**Tuning the volume per atom of SiGe (P2_1/m) by biaxial strain in the (001) plane**

I ask at which biaxial strain in the (001) plane the volume per atom of SiGe (P2_1/m) reaches 22.8 Å³, within 0.1 Å³, and answer it with GFN1-xTB calculations in tblite. For this question I am restricted to runs at -2.4, -1.2, 0, +1.2 and +2.4 %.

The first run, at 0 %, gives 23.1 Å³.

So far the result is too high. It is known that stretching a crystal usually gives it more volume. This points me to -1.2 %, and that run gives 22.8 Å³.

This is within the tolerance, so I stop here.